Objective: find the biaxial strain in the (100) plane at which the density of Mg2Bi (Amm2) reaches 5.497 g/cm³, within 0.002 g/cm³. Method: PET-MAD-S 1.6 calculations in UPET. Runs are available only at the following settings: 0, +0.75, +1.5 and +2.25 %.

The search starts at +1.5 %, which gives 5.501 g/cm³. Value so far: too high. Known behaviour: stretching a crystal usually lowers its density. Next setting: +2.25 %, result 5.491 g/cm³. The results for the adjacent settings +1.5 % and +2.25 % enclose 5.497 g/cm³, yet each lies outside the tolerance. The closest result belongs to +1.5 % and amounts to 5.501 g/cm³. Joining the two results by a straight line gives an estimate of about +1.80 % for the target.